Going through crystals of space group P-3m1 to hit a chosen longitudinal speed of sound

Goal: find, among 14 crystals of space group P-3m1, a crystal with a longitudinal speed of sound of 4.44 km/s, within 0.20 km/s. We run SevenNet-0 in SevenNet on one candidate at a time. Here is the mean nearest-neighbour distance of each candidate, from earlier calculations:

```
candidate	mean nearest-neighbour distance (Å)
Sn3TeSe2	3.0607
VMnAs2	2.5170
Sc3C2Cl	2.3400
KLiNb2Se4	2.7233
Ni2IrSi6	2.3479
BaSr2Hf3O9	2.2401
Ti2NbN3	2.1492
BaGa3Sn2	3.0217
Ce2GdO3	2.4674
Sc3C2Br	2.3825
Ba2CaHf3O9	2.2520
Sc3C2I	2.4280
HfWN2	2.2090
YScGa2O6	2.0060
```

In crystals of space group P-3m1, the trend from earlier results is that the longitudinal speed of sound is mostly lower where the mean nearest-neighbour distance is larger. We'll let that guide the choice. We begin with BaGa3Sn2 and get a longitudinal speed of sound of 2.52 km/s. Too low. Next is KLiNb2Se4, whose mean nearest-neighbour distance is smaller at 2.7233 Å, and it gives 4.31 km/s. This one meets the target of 4.44 km/s within the tolerance, which makes it the crystal we were after.